Picking a crystal with a set effective hole mass from crystals that contain oxygen

Which of these 8 crystals that contain oxygen has an effective hole mass of 0.457 mₑ, give or take 0.020 mₑ? One candidate at a time, AM05 calculations in Elk answer that. Before these runs, all structures were relaxed with PBEsol.

From earlier calculations, the minimum direct gap of each candidate is already known:

```
candidate,structure,minimum direct gap (eV)
HfO2,fluorite,3.76
TiO2,fluorite,1.81
TiSnO3,P4mm,2.13
CeSO,half-Heusler,1.26
Sr3SeO2,P-3m1,1.96
CeTeO,half-Heusler,0.81
CeSeO,half-Heusler,1.07
ZrO2,fluorite,3.79
```

The choice is guided by a trend seen in earlier results for crystals that contain oxygen: a larger minimum direct gap mostly goes with a smaller effective hole mass. For Sr3SeO2, the first candidate, the calculation gives 0.604 mₑ. That is too high, so a crystal with a larger minimum direct gap comes next: TiSnO3, whose minimum direct gap is 2.13 eV. It gives 0.469 mₑ. With that, the search is over, since this crystal meets the target within tolerance.